Our question is simple to state: what biaxial strain in the (001) plane brings the minimum direct gap of GaInP2 (P-4m2) to 2.544 eV, to within 0.020 eV? Calculations with PBE0@PBE in GPAW will tell us. The geometry of each crystal comes from an earlier relaxation with PBEsol, a separate method. Runs are available at -2.4, -1.2, 0, +1.2 and +2.4 % and at no other settings.

Our starting point is 0 %, which gives 2.431 eV.

The value is below the target, but a single run does not show the direction. A second run at −2.4 % gives 2.539 eV. This is within the tolerance of the target, so the search ends here after two runs.